**Finding the biaxial strain in the (001) plane that gives CeMnAsO (P4/nmm) its target mean nearest-neighbour distance**

This search fixes the biaxial strain in the (001) plane for which CeMnAsO (P4/nmm) reaches a mean nearest-neighbour distance of 2.3346 Å, give or take 0.0010 Å. Calculations: PBEsol, VASP. The setup allows runs at -1.2, 0, +1.2 and +2.4 % and at no other settings.

We begin with 0 %, which yields 2.3415 Å. The value so far is too high. Since stretching a crystal usually moves its atoms apart, the next run moves to -1.2 %, which gives 2.3346 Å. This meets the target of 2.3346 Å, so no further runs are needed.